In this part I wanted to find out at which strain along [110] under uniaxial stress the mean nearest-neighbour distance of SrSnBi2 (I4/mmm) reaches 3.3631 Å, within 0.0030 Å. To answer this I ran calculations with PBEsol in GPAW. My calculations are limited to the settings -1.6, -0.8, 0, +0.8 and +1.6 %.

My first run, at 0 %, gave 3.4192 Å. The value so far was too high. Since stretching a crystal usually moves its atoms apart, I moved to −1.6 %, which gave 3.3643 Å. Because this result is within the tolerance of the target, I did not need any further runs.